### Search over share of S replaced by Te for a target band gap in ZrSO (P2_13)

Sought here is the share of S replaced by Te that gives ZrSO (P2_13) a band gap of 1.622 eV within 0.060 eV. The values come from PBE in the unnamed plane-wave code. Sampling is restricted to 0, 25, 50, 75 and 100 %, with nothing in between.

Starting at 100 % yields 1.177 eV. With the first run at a limit of the range and its value too low, the remaining choices all lie on one side. The run at 75 % yields 1.365 eV. From the last two results, a straight line suggests roughly 41 %. The nearest choice is 50 %, which gives 1.611 eV. This falls within the tolerance, so the search for 1.622 eV ends with three runs.